## Finding the biaxial strain in the (001) plane that gives ReWSe2S2 (Pm) the volume per atom we want

To find the biaxial strain in the (001) plane at which the volume per atom of ReWSe2S2 (Pm) comes to 19.0 Å³ (within 0.1 Å³), I did a series of LDA calculations with SIESTA. The setup allows runs at 0, +1.5, +3 and +4.5 %, but not at any other setting.

The first run, at 0 %, gave 18.0 Å³. With the current value too low, and given that stretching a crystal usually gives it more volume, the sensible next step was +1.5 %. It produced 18.3 Å³.

A straight line through the last two runs reaches the target at about +5.0 %. The nearest setting available is +4.5 %, which gave 19.0 Å³. This lands close enough to the target of 19.0 Å³, and the search ended after three runs.